The task is to find the strain along [0001] under uniaxial stress at which Mg2ZnCd4Se7 (R3m) has a minimum direct gap of 0.806 eV, to within 0.007 eV. The calculations use PBEsol in VASP. Only the following settings are available for runs: 0, +1, +2 and +3 %.

The run at +3 % comes first and gives 0.748 eV. An initial calculation at the limit of the range gave a value below the target. Only settings in one direction are therefore left, and +2 % follows with 0.785 eV. A straight line through the last two runs reaches the target at about +1.4 %. The nearest available setting is +1 %, which gives 0.818 eV. We are left with two neighbouring settings, +1 % and +2 %, whose results bracket the target of 0.806 eV without either falling within the tolerance. The closer result belongs to +1 %: 0.818 eV. A straight line through both results meets the target at about +1.4 %.